Which share of Mg replaced by Pb gives Mg2Au3 (P-3m1) the lattice parameter a I wanted

At what share of Mg replaced by Pb does Mg2Au3 (P-3m1) reach a lattice parameter a of 4.614 Å, within 0.002 Å? I worked it out with PET-OMat-S calculations in UPET 0.3.1. Runs are only possible at 0, 8.33, 16.67 and 25 %, so I'll stick to those.

First I tried 0 %. That gives 4.575 Å. A run at one limit of the range gave a value that is too low. The search can only move inward from there. Next comes 8.33 %, with a result of 4.588 Å.

A straight line through the last two runs reaches the target at about 25.0 %. The nearest setting I can use is 25 %, which gives 4.615 Å. That meets the target within the tolerance, after three runs.